Finding the biaxial strain in the (0001) plane that sets the volume per atom of Hf3TiN4 (R-3m)

Which biaxial strain in the (0001) plane brings the volume per atom of Hf3TiN4 (R-3m) to 11.32 Å³? We accept results within 0.02 Å³. Each run is done with VASP 6.6.1 at the r2SCAN level. Runs are only possible at 0, +1, +2 and +3 %.

Starting point: 0 %. This gives 11.04 Å³. The search stands at a value that is too low. It is known that stretching a crystal usually gives it more volume. Following that, the next setting is +1 %. It gives 11.17 Å³.

A straight line through the last two runs reaches the target at about +2.2 %. The nearest available setting is +2 %, which gives 11.31 Å³. That is close enough to 11.32 Å³. We stop after three runs.